Setting the mean nearest-neighbour distance of Li2Se (antifluorite) by thickness of a film with (111) faces

The mean nearest-neighbour distance of Li2Se (antifluorite) depends on the thickness of a film with (111) faces. Target: 2.5681 Å, tolerance 0.0010 Å. Each run is an r2SCAN calculation in VASP. We can run at 6.9, 10.3, 13.7 and 17.2 Å and at no other setting.

The first run is at 6.9 Å. It gives 2.5524 Å. Run one was made at an extreme setting and came out too low. That leaves settings on one side only. 13.7 Å is next, with a result of 2.5685 Å. This falls within the tolerance, and the search is done.